# Selecting one of the films that contain gallium by its electron affinity

The aim is to find, among 12 films that contain gallium, one with an electron affinity of 3.45 eV ± 0.06 eV. Candidates are calculated one by one with PBEsol in CP2K 2026.2. Structures were taken from an earlier relaxation with PBE. The band gap of each candidate is known from earlier calculations:

\begin{tabular}{lrrr}
\hline
candidate & crystal structure & film & band gap (eV) \\
\hline
AlGa4As5(100) & I-4 & 18.2 Å & 0.75 \\
Al5Ga2N7(0001) & – & 15 Å, Ga at the surface & 2.20 \\
AlGa2Sb2As(100) & Imm2 & 8.6 Å & 0.42 \\
TaGaC2(11-20) & R3m & 3.4 Å & 0.81 \\
Ga3SbAsP(010) & Cm & 6.2 Å & 0.19 \\
Al3GaPN3(11-20) & P3m1 & 6.6 Å & 1.44 \\
Ga2InBiAs2(11-20) & P3m1 & 8.6 Å & 0.54 \\
AlGa4Sb5(11-20) & R3m & 8.8 Å & 0.56 \\
Al3Ga2As3P2(100) & Imm2 & 6.0 Å & 0.30 \\
Ga3AlN4(11-20) & P3m1 & 6.4 Å & 1.89 \\
GaAlN2(100) & Pca2\_1 & 5.5 Å & 2.18 \\
ScAlGaN3(11-20) & P3m1 & 7.6 Å & 0.84 \\
\hline
\end{tabular}

For films that contain gallium, a larger band gap mostly goes with a smaller electron affinity. The choice of candidate follows this.

1. We start with Ga2InBiAs2(11-20), which gives 3.91 eV.
2. Too high. Next is ScAlGaN3(11-20), whose band gap is larger at 0.84 eV. The result is 3.36 eV.
3. From a straight line through the last two points, the target lies near a band gap of 0.79 eV. We take TaGaC2(11-20), at 0.81 eV, and get 3.42 eV.

This crystal matches the target. No further candidates are needed.